Targeting a prescribed lattice parameter c of RuMoN (I-4m2) via the pressure

Calculations with PBE (unnamed code) are used to find the pressure that brings the lattice parameter c of RuMoN (I-4m2) to 8.10 Å, within 0.01 Å. Calculations are available only at the following settings: 0, 4, 8 and 12 GPa.

The search starts at 0 GPa, giving 8.30 Å. The result so far is too high. Given that pressure usually shortens the lattice parameters, 8 GPa is chosen next and yields 8.15 Å.

A straight line through the last two runs reaches the target at about 10.7 GPa. The nearest available setting, 12 GPa, gives 8.09 Å. The target of 8.10 Å is thus reached within tolerance after three runs.